# Search among films that contain tantalum for a target density of states near the Fermi level

Among 13 films that contain tantalum, a density of states near the Fermi level of 0.591 states/eV per atom (tolerance 0.020 states/eV per atom) is sought. Each candidate is calculated in turn with PBEsol using VASP. Candidates and their mean nearest-neighbour distance, from prior calculations:

```
candidate	crystal structure	film	mean nearest-neighbour distance (Å)
TiTaRu2(110)	P4/mmm	6.5 Å	2.6266
Ta3Ag(001)	–	13 Å, Ag at the surface	2.8136
TiTaSi3Ge(100)	C2	6.3 Å	2.5625
HfTaCN(11-20)	R3m	6.3 Å	2.1052
TaSiAs(100)	P4/nmm	3.5 Å	2.4671
TiTaAl4(010)	Amm2	5.9 Å	2.7387
Ta4VC5(010)	Immm	8.8 Å	2.0983
TiTaC2(10-10)	R-3m	3.6 Å	2.0530
TaW(010)	Cmmm	11.4 Å	2.7339
TaVC(11-20)	P3m1	4.5 Å	2.0090
TaNbC2(11-20)	P-6m2	7.6 Å	2.1308
TaMo(110)	CsCl type	4.5 Å	2.6416
Ta2NbC3(10-10)	P-3m1	10.9 Å	2.1137
```

Among films that contain tantalum, a larger mean nearest-neighbour distance mostly goes with a higher density of states near the Fermi level, according to earlier results. The search uses this. For Ta4VC5(010), the first candidate, the density of states near the Fermi level comes out as 0.391 states/eV per atom. Too low. The next choice is TaSiAs(100), whose mean nearest-neighbour distance is larger at 2.4671 Å. It yields 0.534 states/eV per atom. A straight line through the last two results puts the target at a mean nearest-neighbour distance of about 2.6141 Å. Of the remaining candidates, TiTaRu2(110) comes nearest, with 2.6266 Å. It gives 0.784 states/eV per atom. Linear estimate: mean nearest-neighbour distance about 2.5035 Å. Nearest remaining candidate: TiTaSi3Ge(100), at 2.5625 Å. Result: 0.582 states/eV per atom. This is the crystal that was looked for, after four runs.